Using PBEsol in Quantum ESPRESSO 7.5, I looked for the thickness of a film with (010) faces at which the density of states near the Fermi level of Nb3CN2 (Amm2) equals 0.45 states/eV per atom to within 0.02 states/eV per atom. Only the following settings could be computed: 4.6, 9.1, 13.7 and 18.3 Å.

I began with 13.7 Å, which gives 0.50 states/eV per atom. Since the value is too high and one run cannot show the direction, I added a run at 9.1 Å. It gives 0.65 states/eV per atom. Since that went the wrong way, I switched to 18.3 Å on the other side, which gives 0.44 states/eV per atom. This falls within the tolerance, and I stopped there.